Screening crystals of space group P4/nmm for a target maximum zone-centre phonon frequency without LO shift

Goal: among 12 crystals of space group P4/nmm, find one with a maximum zone-centre phonon frequency without LO shift of 208 cm⁻¹ within 30 cm⁻¹. The maximum zone-centre phonon frequency without LO shift is computed with PBEsol in CP2K 2026.2 for one candidate after another. Known values of the mean atomic mass for all candidates:

```
candidate,mean atomic mass (u)
NbNO5,26.7
CsLiSe,72.9
NbSiBi,110.0
NbAsO5,35.4
SiSnSe,75.3
NbSiP,50.7
PtW,189.5
HfSiSe,95.2
ZrSiS,50.5
ZrSiSe,66.1
WO3,58.0
RbLiO,36.1
```

Earlier results for crystals of space group P4/nmm show that those with a higher mean atomic mass mostly have a lower maximum zone-centre phonon frequency without LO shift. This relation guides the choice among the candidates.

First run: NbSiBi, giving 364 cm⁻¹. Above the target, so next comes PtW, whose mean atomic mass is higher at 189.5 u. It gives 220 cm⁻¹. This crystal meets the criterion, so I stopped after two runs.